At which number of layers does the band gap of MoSe2 (R3m) reach 1.1 eV, within 0.1 eV? This is answered here by calculations with LDA in FLEUR. All structures were first relaxed with PBE+D3(BJ). Only then were the listed properties calculated, with a different method. Keep in mind that runs exist only for 1, 2, 3 and 4 layers, so the answer must be one of these settings.

A first calculation at 4 layers yields 0.8 eV. Run one used an extreme setting and fell short of the target. With only one direction left to try, 3 layers came next and gave 0.9 eV. The direction was right but the step too short. A run further on, at 1 layer, gives 1.6 eV. With the target bracketed by the runs at 1 layer and 3 layers, the next setting is 2 layers, between them. This gives 1.1 eV. This meets the target within the tolerance, and the search stops after four runs.